Runs with r2SCAN in VASP are used to locate the shear strain between [001] and [110] at which the band gap of MgO (rock salt) equals 5.54 eV, within 0.01 eV. The calculations can be done at 0, +1.5, +3 and +4.5 % and at no other settings.

The first calculation, at 0 %, yields 5.73 eV. The starting setting was the end of the available range, and its value was too high. The search can move in one direction only. Next: +1.5 %, giving 5.67 eV. Straight-line estimate: +4.7 %. Next run at the nearest available setting, +4.5 %. Result 5.54 eV. That meets the target 5.54 eV within tolerance. Search stopped after three runs.